**Lattice parameter c of Mg5PbSe3S3 (Cm) as a function of pressure**

Calculations with LDA, performed in SIESTA 5.4.2, are used to determine the pressure at which Mg5PbSe3S3 (Cm) attains a lattice parameter c of 9.6917 Å, within 0.0050 Å. No settings other than 0, 2, 4 and 8 GPa are accessible to calculation.

A first calculation at 0 GPa gives a value of 9.9664 Å.
At this stage the result was too high. It is known that pressure usually shortens the lattice parameters. Accordingly, the search moved to 2 GPa, where the calculated value was 9.8475 Å.
A straight line through the last two runs reaches the target at about 4.6 GPa. The nearest available setting, 4 GPa, gives 9.6882 Å.
As this is within the tolerance of the target value, no further runs were made. The search required three runs.